Determination of the strain along [100] under uniaxial stress at which Fe2CoPd (P4/mmm) attains a specified volume per atom

Calculations with PBE in VASP 6.6.1 are carried out at several values of the strain along [100] under uniaxial stress until the volume per atom of Fe2CoPd (P4/mmm) lies within 0.006 Å³ of 12.656 Å³. Results can be obtained at -0.8, 0, +0.8 and +1.6 % and at no other setting.

Starting at +0.8 %, one obtains 12.726 Å³.
The value so far is too high. Since stretching a crystal usually gives it more volume, the next setting is 0 %, which gives 12.690 Å³.
Linear estimation from the last two runs suggests -0.76 %. Taking the nearest available setting, -0.8 %, one obtains 12.653 Å³.
That result lies within the tolerance, and the search is complete.